Which of 12 crystals of the NiAs type has a Fermi velocity of 6.77 ×10⁵ m/s, within 0.20 ×10⁵ m/s? The Fermi velocity is calculated for one candidate at a time with LDA in Quantum ESPRESSO 7.5. Structural relaxation was not part of these runs. It had been done before, with r2SCAN. As a guide, the mean atomic mass of each candidate, already known, is listed in the following table.

| candidate | mean atomic mass (u) |
|---|---|
| IrAs | 133.57 |
| TcN | 55.50 |
| KS | 35.58 |
| ZnSe | 72.18 |
| TiSe | 63.42 |
| CoAs | 66.93 |
| PdTe | 117.01 |
| NbN | 53.46 |
| FeTe | 91.72 |
| TaN | 97.48 |
| PtTe | 161.34 |
| NbS | 62.48 |

A guide for the search comes from earlier results for crystals of the NiAs type. Within this group, a higher mean atomic mass mostly goes with a higher Fermi velocity.

The first candidate is TiSe, with a Fermi velocity of 2.43 ×10⁵ m/s. The value is too low. We move to a higher mean atomic mass and take PtTe (161.34 u), which gives 6.57 ×10⁵ m/s. This value satisfies the tolerance, and the search among the crystals stops with this one.